## Band gap of Al4SbAs2P (Pm) as a function of biaxial strain in the (001) plane

Target: a band gap of 0.38 eV (within 0.02 eV) for Al4SbAs2P (Pm). The biaxial strain in the (001) plane is varied and each setting is calculated with PBE in GPAW. The answer is limited to the computed settings, which are -3, -2, -1 and 0 %.

A first calculation at 0 % yields 0.73 eV. A value above the target at the end of the range leaves only one direction open. The run with -1 % comes next and gives 0.64 eV.

A straight line through the last two runs reaches the target at about -3.9 %. The nearest available setting, -3 %, gives 0.38 eV. The result lies within the tolerance, and the search stops here.